The task is to find, among 10 crystals that contain molybdenum, a crystal with a shear modulus of 204 GPa, within 4 GPa. We calculate the shear modulus for one candidate after another, with PET-OMAD-S in UPET.

For reference, we list the formation energy of each candidate. These values come from earlier calculations.

```
candidate          formation energy (eV/atom)
Zr2MoC2N (P3m1)                         −0.88
ZrTiMo4N6 (P-3m1)                       −0.93
NbMo2 (CdI2 type)                       −0.07
TaNbMo2 (Heusler)                       −0.14
NbVMo2 (P2/m)                           −0.06
NbMoSi (P-62m)                          −0.60
TiRuMo2C2 (Imm2)                        −0.20
ScHfGa2Mo2 (Amm2)                       −0.33
W3Mo5 (C2/m)                             0.00
TaWMo3 (Cm)                             −0.06
```

For crystals that contain molybdenum, earlier results suggest a simple trend: the formation energy and the shear modulus tend to move in opposite directions, so a higher formation energy mostly means a lower shear modulus. We let this trend guide the search. Our starting candidate is TaNbMo2. Its shear modulus turns out to be 54 GPa. That lies below the target, so we look for a lower formation energy. The choice is Zr2MoC2N, whose formation energy is −0.88 eV/atom, and the result is 147 GPa. We are below the target, and a crystal with a lower formation energy comes next: ZrTiMo4N6, at −0.93 eV/atom. Its result is 202 GPa. Since this falls within the tolerance, this crystal is the answer, found after three runs.